Using SevenNet-0 in SevenNet, we search for the biaxial strain in the (001) plane that gives GaInN2 (P-4m2) a mean nearest-neighbour distance of 2.0282 Å, within a tolerance of 0.0010 Å. Calculations can be done at -3, -2, -1 and 0 % and at no other settings.

The first run, at −3 %, gives 2.0217 Å. We are too low at the moment. Recall that stretching a crystal usually moves its atoms apart. Following that, we try −2 % next, which gives 2.0283 Å. That is within the tolerance, so the search ends here after two runs.